Crystals that contain gallium screened by formation energy

Among 12 crystals that contain gallium, one is sought whose formation energy lies within 0.0300 eV/atom of −0.2548 eV/atom. Each candidate is calculated in turn with PET-MAD-S 1.6 in UPET. For each candidate, the volume per atom is already available from previous calculations, as follows.

| candidate | volume per atom (Å³) |
|---|---|
| GaIn5N6 (Amm2) | 14.15 |
| Al3Ga5N8 (P3m1) | 11.02 |
| Al2Ga2As3P (Fmm2) | 22.24 |
| SrGa2In2 (Imm2) | 25.01 |
| Ga2In6As7N (Pm) | 25.10 |
| AlGa2Sb3 (P3m1) | 29.12 |
| AlGa3B2P6 (Cm) | 17.12 |
| AlGa7Sb3As5 (Pm) | 24.99 |
| AlGa5As3P2N (Pm) | 19.82 |
| ScGaInN3 (C2/c) | 11.12 |
| Ga5In3As8 (P3m1) | 24.95 |
| Na6AlGaF12 (R-3m) | 12.62 |

Among crystals that contain gallium, earlier calculations indicate that a larger volume per atom usually goes with a higher formation energy, and the search is guided accordingly. First to be calculated is AlGa7Sb3As5, with −0.3620 eV/atom. The result falls short of the target. The next candidate therefore has a larger volume per atom: SrGa2In2 (25.01 Å³), which gives −0.4167 eV/atom. Deviation from the rule for SrGa2In2: result further from target. The volume per atom is not all that counts. Search continued. Since the value lies below the target, Ga2In6As7N is chosen for its larger volume per atom of 25.10 Å³. Its result is −0.2475 eV/atom. The result matches the target of −0.2548 eV/atom, so this crystal is the one looked for, found after three runs.